# Selecting from crystals of space group C2/m by formation energy

Using VASP 6.6.1 with r2SCAN, we screen 17 crystals of space group C2/m one by one for a formation energy of -3.4167 eV/atom within 0.1000 eV/atom.

Earlier calculations give the mean nearest-neighbour distance of each candidate:

| candidate | mean nearest-neighbour distance (Å) |
|---|---|
| ScInO3 | 2.057 |
| Ca4AgAuO6 | 2.204 |
| Si3Pb2 | 2.485 |
| InAlN2 | 2.127 |
| LaCO | 2.018 |
| Mg5ZnO6 | 2.095 |
| LiAgBi2I8 | 3.050 |
| RhRu2 | 2.634 |
| Mg6CdHgF16 | 1.997 |
| NbCuS3 | 2.217 |
| TiNb4N5 | 2.152 |
| KHgS | 2.848 |
| NbAl6W | 2.684 |
| Ba2PbBiO6 | 2.288 |
| Na3Ti2CoO6 | 2.078 |
| Sc2AlInN4 | 2.164 |
| Sc2InN3 | 2.252 |

The choice is guided by earlier results for crystals of space group C2/m: those with a larger mean nearest-neighbour distance mostly have a higher formation energy.

The first candidate, Si3Pb2, gives 0.3012 eV/atom.

The value is too high. Mg6CdHgF16, with a smaller mean nearest-neighbour distance (1.997 Å), gives -3.3783 eV/atom.

This is the crystal sought, found after two runs.